### Searching among sheets that contain antimony for a chosen ionisation energy

Here we search 12 sheets that contain antimony for an ionisation energy of 5.182 eV, allowing 0.090 eV. The calculations use HSE06 in VASP and treat one candidate at a time. All structures had first been relaxed with PBE+D3(BJ), and the calculations were then done on those structures. The following table gives the band gap for each candidate, as obtained in earlier calculations.

```
candidate,form,band gap (eV)
Bi3SbTe6,single layer,1.35
SbBr3,4 layers,2.93
BiSbI6,single layer,2.92
Sb2Te2O,2 layers,0.80
Bi3SbTe3Se3,single layer,0.92
Sb2TeSeS,single layer,1.06
Sb2S3,3 layers,0.73
Sb2Te3,3 layers,0.43
Sb4Se3S3,2 layers,0.67
Sb2Se3,3 layers,0.34
SbBrO,single layer,2.60
Bi2Sb2Te3Se3,2 layers,0.63
```

In earlier results for sheets that contain antimony, crystals whose band gap is larger mostly have an ionisation energy that is higher. This gives us a reasonable order in which to try the candidates.

The first candidate is Sb4Se3S3, and its ionisation energy comes out as 5.570 eV. The result is above the target. We therefore choose a candidate with a smaller band gap, namely Sb2Te3 at 0.43 eV, and obtain 4.735 eV. The last two results give a linear estimate. The target should lie at a band gap of about 0.56 eV. Among those left, Bi2Sb2Te3Se3 is closest at 0.63 eV. It yields 5.213 eV. Since this falls within the tolerance, this crystal is the answer, found after three runs.